Using CP2K with LDA, the maximum zone-centre phonon frequency without LO shift was computed candidate by candidate to find which of 12 crystals of space group Imm2 comes to 356.23 cm⁻¹ within 8.00 cm⁻¹. The volume per atom of each candidate, known from earlier calculations, is listed in the following table.

| candidate | volume per atom (Å³) |
|---|---|
| Si2Ge | 20.24 |
| SiGe2 | 20.99 |
| Cd2HgTe2S | 30.38 |
| Ga3BiAsP | 23.84 |
| In3BiAsP | 29.39 |
| Al4GaP5 | 19.95 |
| In3Sb2P | 30.52 |
| GaIn2SbAs2 | 27.62 |
| Al2GaSb2As | 26.14 |
| Al3BiAsP | 23.99 |
| Al3SbAs2 | 24.21 |
| Si2Ge3Sn | 22.54 |

Earlier results for crystals of space group Imm2 show that those with a larger volume per atom mostly have a lower maximum zone-centre phonon frequency without LO shift. This trend guided the choice of candidates.

1. First in line is In3Sb2P, yielding 310.60 cm⁻¹.
2. Since the value is below the target, the next choice is GaIn2SbAs2, whose volume per atom is smaller at 27.62 Å³. The result is 252.75 cm⁻¹.
3. This step, to GaIn2SbAs2, took the result away from the target despite the rule of thumb, and the volume per atom is therefore not all that matters. Since the value falls short, a candidate with a smaller volume per atom comes next. That is Si2Ge3Sn (22.54 Å³), which gives 406.01 cm⁻¹.
4. Joining the last two results by a straight line gives an estimated volume per atom of about 24.19 Å³, and Al3SbAs2, with 24.21 Å³, is the closest candidate left. Its result is 358.72 cm⁻¹.

This crystal is therefore the one sought, and the search ends here.